Sought: the strain along [110] under uniaxial stress at which the volume per atom of ZnPtTeSe (P4/mmm) reaches 20.622 Å³, within 0.030 Å³. This is answered by calculations with r2SCAN in the unnamed plane-wave code. No settings other than -2.4, -1.2, 0, +1.2 and +2.4 % are available for runs.

The first run is made at 0 %. Result: 20.337 Å³. So far the result is too low. It is known that stretching a crystal usually gives it more volume. The next setting was therefore +1.2 %, which gave 20.479 Å³. A linear estimate from the last two runs puts the target near +2.4 %. The closest setting available is +2.4 %, which gives 20.627 Å³. The target of 20.622 Å³ is met within the tolerance. The search is complete after three runs.